Our question is this: which pressure brings the lattice parameter c of TiRuS4 (Cmmm) to 3.4049 Å, to within 0.0040 Å? To find out, we run calculations with PBEsol in Quantum ESPRESSO. The available settings are 0, 2.5, 5, 7.5 and 10 GPa, and runs can only be done at these values.

For a start, we try 5 GPa, which gives 3.4430 Å. The current result is too high. We can use what we know, namely that pressure usually shortens the lattice parameters, to pick 10 GPa as the next setting. It gives 3.4033 Å. So the answer is 10 GPa, where the value is 3.4033 Å. That took two runs in all. For exactly 3.4049 Å, interpolation between the runs gives a setting of about 9.80 GPa.